# Mean nearest-neighbour distance of Hf3SnSe2S6 (single layer) as a function of biaxial strain in its plane

The biaxial strain in its plane is varied until the calculated mean nearest-neighbour distance of Hf3SnSe2S6 (single layer) comes within 0.0010 Å of 2.5920 Å. All runs use PBE in CP2K. Results may be obtained at 0, +0.75, +1.5 and +3 %, but not at intermediate or other settings.

A first calculation at 0 % gives a value of 2.5798 Å.

At this stage the result was too low. It is known that stretching a crystal usually moves its atoms apart. Accordingly, the search moved to +0.75 %, where the calculated value was 2.5857 Å.

Drawing a straight line through the two latest results gives about +1.55 % for the target. The run is made at +1.5 %, the nearest available setting, and yields 2.5915 Å.

This satisfies the tolerance. In total the search comprised three runs.